We want the strain normal to the plane of PtS (P4_2/mmc) to be −0.88 %, give or take 0.20 %. The setting we change is the biaxial strain in the (001) plane. Each run is a SevenNet-0 calculation in SevenNet 0.13.0. Keep the available settings in mind. They are -2, -1, +1 and +2 %, and nothing in between.

The first run, at −1 %, gives 0.94 %.

The last value was too high. Since a crystal that is stretched in a plane usually gets thinner across it, the right move is toward +1 %. The result there is −0.92 %.

That is within the tolerance, so the search stops here.